Search of films with (0001) faces for a given work function

Search across 10 films with (0001) faces. Target work function: 3.9 eV ± 0.1 eV. Each candidate is run with PBE in Quantum ESPRESSO.

Mean nearest-neighbour distance of the candidates, from earlier calculations:

```
candidate     crystal structure                    film  mean nearest-neighbour distance (Å)
CuRu(0001)                    –  8 Å, Ru at the surface                               2.5234
In(0001)               P6_3/mmc                   5.5 Å                               3.3834
Ru(0001)                    hcp                  10.6 Å                               2.6100
GaCu3(0001)            P6_3/mmc                   4.3 Å                               2.6147
Mg3Au(0001)            P6_3/mmc                  17.2 Å                               2.7673
ZnPd3(0001)            P6_3/mmc                   9.0 Å                               2.7201
In3Pd2(0001)              P-3m1                   5.6 Å                               2.8299
Cu3Sn(0001)            P6_3/mmc                  10.8 Å                               2.6411
WPb2(0001)               P6_222                  12.7 Å                               2.9085
Pd(0001)               P6_3/mmc                  11.3 Å                               2.7877
```

Among films with (0001) faces, earlier results link a larger mean nearest-neighbour distance to a smaller work function in most cases. The search uses this to pick the next candidate. Pd(0001) is run first and gives 5.2 eV. The result is above target, so In(0001), with a larger mean nearest-neighbour distance of 3.3834 Å, is next. It gives 3.9 eV. Match found after two runs: this is the crystal that was sought.